The question is at which biaxial strain in the (001) plane the in-plane stress of Ba8Sb4H2O (I4/mmm) reaches 1.7 GPa, within 0.2 GPa. We answer it with PBEsol calculations in VASP. The settings we can actually compute are -2.4, -1.2, +1.2 and +2.4 %, and no others.

The first run, at -1.2 %, gives -1.0 GPa. So far the result is too low. The physics helps here: more stretching needs more tensile stress. Following that, we run +2.4 % and obtain 1.7 GPa. The result matches 1.7 GPa within the tolerance, which ends the search after two runs.